**Tuning the mean nearest-neighbour distance of Fe3Co2Ni (P4/mmm) through the shear strain between [100] and [001]**

This section searches for the shear strain between [100] and [001] at which Fe3Co2Ni (P4/mmm) has a mean nearest-neighbour distance of 2.4282 Å, within 0.0020 Å. The runs use EAM in LAMMPS. The data set covers 0, +1.8, +3.6 and +5.4 % and no intermediate settings.

First, at 0 %: 2.4565 Å.

Starting from an end of the range produced a value that was too high, so all remaining candidates lie on one side. Next in line is +1.8 %, with a result of 2.4421 Å.

By a linear estimate from the last two runs, the target lies at about +3.5 %. Running at +3.6 %, the nearest available setting, gives 2.4272 Å.

This is within the tolerance, so the search ends here.